**Finding a crystal with a target electron affinity among films with (110) faces**

The aim is to find, among 10 films with (110) faces, one with an electron affinity of 0.629 eV to within 0.100 eV. Each candidate is calculated in turn with r2SCAN in VASP. The crystal structures had been relaxed with PBEsol before these calculations. The table lists the band gap for each candidate, taken from earlier calculations.

```
candidate       crystal structure                     film  band gap (eV)
In5Sb2As3(110)                  –  11 Å, Sb at the surface            0.7
In3SbAs2(110)                   –  13 Å, Sb at the surface            0.7
MgO(110)                rock salt                   11.9 Å            2.7
SrO(110)                rock salt                    7.2 Å            2.3
Sn7Se5S2(110)                C2/m                    8.1 Å            0.8
GaAs(110)             zinc blende                    4.0 Å            1.8
AlAs(110)             zinc blende                    6.0 Å            0.5
C(110)                    diamond         20.1 Å, H-capped            2.4
MgSiAs2(110)                I-42d                    8.4 Å            1.1
LiZn2AgP2(110)                  –   8 Å, Ag at the surface            0.8
```

Earlier results for films with (110) faces show that those with a larger band gap mostly have a smaller electron affinity. This guides the choice of candidates.

First, AlAs(110): the result is 5.081 eV.

To bring the value down, the next candidate has a larger band gap. This is C(110) at 2.4 eV, giving 0.599 eV.

This is within the tolerance, so this crystal is the one sought.